Calculations with PET-OMAD-S in UPET 0.3.1 are used to determine the pressure at which TaNb3N4 (P3m1) reaches a lattice parameter c of 11.21 Å, allowing a deviation of 0.01 Å. Calculations are available only at 0, 3, 6 and 9 GPa, so the answer can be given only in terms of these settings.

The search begins at 3 GPa, where the calculation yields 11.18 Å. The present value is too low. Given that pressure usually shortens the lattice parameters, the appropriate step is towards 0 GPa, and the run at that setting returned 11.21 Å. With this value inside the tolerance, the search is complete, having taken two runs in total.